Finding the share of Si replaced by C that gives Si (diamond) a chosen entropy at 298 K

At which share of Si replaced by C does the entropy at 298 K of Si (diamond) come to 18.1 J/(K·mol of atoms)? The tolerance is 0.6 J/(K·mol of atoms). To answer this, I ran PBEsol calculations in Quantum ESPRESSO. The calculations can only be done at 0, 12.5, 62.5, 87.5 and 100 %.

I started at 87.5 %. This gives 4.3 J/(K·mol of atoms).
This is too low. One result is not enough to tell which way to change the setting. I therefore tried 100 %, which gives 2.3 J/(K·mol of atoms).
A straight line through the last two runs reaches the target at about 1 %. The nearest available setting is 0 %. It gives 19.5 J/(K·mol of atoms).
I drew a straight line through the last two results. It meets the target at about 8 %. The nearest setting is 12.5 %, which gives 17.9 J/(K·mol of atoms).
This result is within the tolerance of the target. The search ends here.